r2SCAN+D3(BJ) calculations in GPAW are run one candidate at a time to find which of 16 crystals that contain indium has a minimum direct gap of 2.11 eV, within 0.07 eV. All calculations start from structures relaxed with PBEsol.

For every candidate, the mean atomic mass is known in advance:

| candidate | structure | mean atomic mass (u) |
|---|---|---|
| Al2InSb3 | I-4m2 | 89 |
| NaInTe2 | R-3m | 98 |
| AlGaIn2As4 | P3m1 | 78 |
| AlGaInN3 | P3m1 | 42 |
| Al2InN3 | I-4m2 | 35 |
| InAlN2 | Pmc2_1 | 42 |
| Ga3InN4 | Cm | 48 |
| AlGaInN3 | P2_1 | 42 |
| Ga2In2AsP3 | Pm | 67 |
| AlInAsP | Pmn2_1 | 62 |
| Al3InP4 | P-43m | 40 |
| In3AsP2 | Imm2 | 80 |
| GaIn3N4 | Pm | 59 |
| RbInH4 | I-4m2 | 34 |
| Ga3InCd2O8 | R-3m | 48 |
| GaInAsP | Pmn2_1 | 73 |

Earlier results for crystals that contain indium show that those with a higher mean atomic mass mostly have a smaller minimum direct gap, and this guides the choice. The first candidate is AlGaInN3 (P3m1), with a minimum direct gap of 0.84 eV. Too low. Next comes RbInH4, whose mean atomic mass is lower at 34 u, and it gives 3.89 eV. Using a straight line through the last two results, the target mean atomic mass is about 39 u. Among the remaining candidates Al3InP4 is closest, at 40 u, and yields 2.06 eV. That value lies within the tolerance, and the search among crystals ends here after three runs.